Films that contain aluminium screened for a target electron affinity

We search 8 films that contain aluminium for an electron affinity of 4.3 eV, within 0.1 eV. Each candidate needs its own calculation. These use PBEsol in VASP 6.6.1. The table below lists the mean nearest-neighbour distance of each candidate from earlier calculations.

| candidate | crystal structure | film | mean nearest-neighbour distance (Å) |
|---|---|---|---|
| AlBiO3(11-20) | R3c | 8.0 Å | 1.929 |
| LiAlO2(001) | P4_12_12 | 4.7 Å | 1.736 |
| AlGa2In2As5(11-20) | R3m | 6.2 Å | 2.500 |
| AlIn4P5(11-20) | R3m | 4.1 Å | 2.430 |
| Al2GaAs2P(010) | Imm2 | 5.9 Å | 2.401 |
| AlGa2SbAs2(11-20) | P3m1 | 8.3 Å | 2.481 |
| Sc2Al8O15(0001) | – | 11 Å, Sc at the surface | 1.851 |
| Al2In3As3P2(11-20) | R3m | 4.1 Å | 2.427 |

We know something about films that contain aluminium from earlier results. Their mean nearest-neighbour distance and electron affinity mostly rise together. So a candidate with a larger mean nearest-neighbour distance likely has a larger electron affinity.

The first candidate is LiAlO2(001). Its electron affinity comes out as 2.6 eV.

Too low. We move to a larger mean nearest-neighbour distance and choose Al2GaAs2P(010) (2.401 Å). The result is 5.0 eV.

The result is above the target. The next candidate should have a smaller mean nearest-neighbour distance. We take AlBiO3(11-20), whose mean nearest-neighbour distance is 1.929 Å. It gives 3.6 eV.

The search ends here without a match. Based on the results so far and the rule that guided the search, the wanted crystal should have a mean nearest-neighbour distance between 1.929 Å and 2.401 Å. None of the untried candidates has a mean nearest-neighbour distance in that range. The closest result was that of AlBiO3(11-20), with 3.6 eV. The search took three runs in total.